## Finding the biaxial strain in its plane at which GaHgSeS (single layer) reaches a target mean nearest-neighbour distance

At which biaxial strain in its plane does the mean nearest-neighbour distance of GaHgSeS (single layer) reach 2.5087 Å, within 0.0008 Å? I answer this with PET-OMat-S calculations in UPET. Runs are available at -1, 0, +1 and +2 % and at no other settings.

The first run, at 0 %, gives 2.5145 Å. Result so far: too high. It is known that stretching a crystal usually moves its atoms apart, which points to -1 %. That run gives 2.5087 Å. This result lies within the tolerance of the target, and I stop after two runs.